## The biaxial strain in the (100) plane at which GeO2 (rutile) reaches a chosen volume per atom

At which biaxial strain in the (100) plane does GeO2 (rutile) have a volume per atom of 9.406 Å³, within 0.009 Å³? To find out, we run r2SCAN+D3(BJ) calculations in VASP at several settings. Calculations are available only at -0.75, 0, +0.75 and +1.5 %, so the answer has to be chosen from among these settings.

The first run, at -0.75 %, gives 9.300 Å³. As the value we have is too low, we use the fact that stretching a crystal usually gives it more volume to decide where to go next. This points to +0.75 %, for which the calculation gives 9.412 Å³. Since this lies within the tolerance of the target value, we stop here, having made two runs in total. An interpolation between the runs puts exactly 9.406 Å³ at roughly +0.670 %.